At which pressure does the lattice parameter c of Sr2IrS2O2 (I4/mmm) come to 14.25 Å, within 0.03 Å? Calculations with PBEsol in VASP answer this. You may choose from 0, 2.5, 5 and 7.5 GPa, and no other settings are possible.

The search begins at 0 GPa, which gives 14.65 Å.

So far the result is too high, and it is known that pressure usually shortens the lattice parameters. The search therefore continues with 2.5 GPa and obtains 14.42 Å.

A straight line through the last two runs reaches the target at about 4.3 GPa. The nearest available setting is 5 GPa, which gives 14.24 Å.

That is close enough to 14.25 Å to lie within the tolerance, so the search stops after three runs.